This entry records a search among 9 point defects in crystals that contain silicon for one with a substitution energy of 0.5 eV, to within 0.1 eV. Candidates are calculated one after another using PBEsol in the unnamed plane-wave code. For each candidate, the change in volume per atom is available from earlier work and is summarised here.

| candidate | crystal structure | defect | change in volume (%) |
|---|---|---|---|
| Si3Ge4Sn | I2_12_12_1 | Ga-doped, cell of 32 atoms | 0.5 |
| Si11Pb | P3m1 | B-doped, cell of 48 atoms | −1.7 |
| Si2SnO6 | C2 | In-doped, cell of 36 atoms | 1.3 |
| WSi2 | I4/mmm | Zn-doped, cell of 27 atoms | 1.0 |
| Mg2Zn2SiGeS8 | C2/m | Li-doped, cell of 28 atoms | −0.4 |
| TiSi2 | Fddd | Mn-doped, cell of 36 atoms | −1.7 |
| CoNi2Si6 | Immm | Sb-doped, cell of 36 atoms | 2.7 |
| MgSiN2 | Pna2_1 | Na-doped, cell of 32 atoms | 1.6 |
| SiC | P6_3mc | B-doped, cell of 32 atoms | 1.4 |

For point defects in crystals that contain silicon, previous results indicate that the substitution energy is mostly higher when the change in volume per atom is larger. This is used to order the candidates. First, Sb-doped CoNi2Si6 was calculated, giving 2.1 eV. The result exceeds the target. The next candidate is therefore Zn-doped WSi2, whose change in volume per atom is smaller at 1.0 %. Its result was 3.7 eV. The rule of thumb did not hold for Zn-doped WSi2, whose result lies further from the target. The change in volume per atom alone is not decisive, so the search proceeds. As the value is too high, the search moved to a smaller change in volume per atom, choosing B-doped Si11Pb (−1.7 %). The calculation gave 0.5 eV. The result matches the target of 0.5 eV, so this is the crystal that was looked for. The search took three runs.